# Finding the share of Zn replaced by Mg that gives ZnO (zinc blende) the wanted volume per atom

At which share of Zn replaced by Mg does ZnO (zinc blende) have a volume per atom of 11.769 Å³? We accept a deviation of 0.010 Å³. The calculations use PBEsol in the unnamed plane-wave code. You can run the calculation at 0, 25, 50, 75 and 100 %, but at no other setting.

First we calculate at 25 %. This gives 11.789 Å³. This is too high. One run does not show which way to go. So we make a second run at 75 %. It gives 11.884 Å³. We went the wrong way. A run on the other side, at 0 %, gives 11.764 Å³. This is within the tolerance, so the search ends.